Screening crystals of space group R-3m for a target maximum zone-centre phonon frequency without LO shift

The maximum zone-centre phonon frequency without LO shift of 10 crystals of space group R-3m is calculated one by one with PBEsol (VASP) until one reaches 1795 cm⁻¹ within 40 cm⁻¹. Known values of volume per atom from previous calculations, per candidate:

```
candidate,volume per atom (Å³)
ScAuTe2,31.426
Ca2IN,22.095
Sc3GaH12,15.847
Cs2BrCl,43.758
MgPbS2,21.495
K5ICl4,32.742
BeSnSe2,19.939
RbNaI2O8,17.481
NaInTe2,29.663
SrAs2C,33.092
```

Among crystals of space group R-3m, those with a larger volume per atom have mostly had a lower maximum zone-centre phonon frequency without LO shift in earlier results, so the search uses volume per atom as a guide. Start with SrAs2C: 1099 cm⁻¹. Below target, so smaller volume per atom next: MgPbS2, volume per atom 21.495 Å³, gives 261 cm⁻¹. Away from the target with MgPbS2, contrary to what volume per atom suggested. Continuing the search. To bring the result up, Sc3GaH12 is calculated next, with a smaller volume per atom of 15.847 Å³. It gives 1817 cm⁻¹. Accepted as the crystal looked for. Total: three runs.